At which pressure does NbC (rock salt) attain a volume per atom of 11.284 Å³, within a tolerance of 0.010 Å³? Calculations with RPBE in VASP 6.6.1 are used to answer this. Calculations are available only at the following settings: 0, 1.5, 3 and 6 GPa.

A first calculation is carried out at 0 GPa. It gives 11.397 Å³. At this stage the result is too high. It is known that pressure lowers the volume per atom. The search therefore moves to 3 GPa, where the calculated value is 11.282 Å³. This is sufficiently close to 11.284 Å³, and the search concludes at this point. Interpolation between the calculated points places the exact value of 11.284 Å³ at approximately 2.95 GPa.